## Search over biaxial strain in the (0001) plane for a chosen density of TaNbVN3 (P-6)

Calculations with PBE in VASP are used to find the biaxial strain in the (0001) plane at which TaNbVN3 (P-6) has a density of 9.386 g/cm³, within 0.030 g/cm³. The workflow accepts -4.5, -3, -1.5 and 0 % as settings and no others.

A first calculation at -3 % gives 9.836 g/cm³.

The result is too high, and because stretching a crystal usually lowers its density, the search moves to 0 %. This run gives 9.399 g/cm³.

That lies within the tolerance, which ends the search.